Calculations with MACE-MPA-0 in MACE, done one candidate at a time, are used to find which of 16 crystals that contain silver has a mean nearest-neighbour distance of 2.814 Å within 0.030 Å. Below, the candidates appear with their mean atomic mass, which is known in advance.

```
candidate    structure  mean atomic mass (u)
BaLiAgGeSe4        I-4                    80
Ta12AlAgPt2       P2/m                   169
Ni4Ag5Sn3         P3m1                    94
Ni4CuAg7Sn4         Pm                    96
Sc2CuAgO4         P2/m                    41
Co4Ag3Pd          R-3m                    83
GaAgTeSe          P4mm                    96
Ag2AuSn          F-43m                   133
Cu2Ag3PdSn2        R3m                    99
In8AgAu           C222                   122
CoAg3            P-6m2                    96
InAgS2            R-3m                    72
AgAsS             Pnma                    72
Co5CuAg6          P3m1                    84
CoAgAu2           Pmm2                   140
HfAg2PbO4        P-3m1                    83
```

For crystals that contain silver, earlier results show that the mean nearest-neighbour distance is mostly larger where the mean atomic mass is higher. This rule guides which candidate comes next.

The search opens with BaLiAgGeSe4, whose mean nearest-neighbour distance comes out as 2.586 Å.

The value is below the target. A candidate with a higher mean atomic mass, Cu2Ag3PdSn2 at 99 u, gives 2.798 Å.

That value meets the target of 2.814 Å, so this crystal is the one looked for.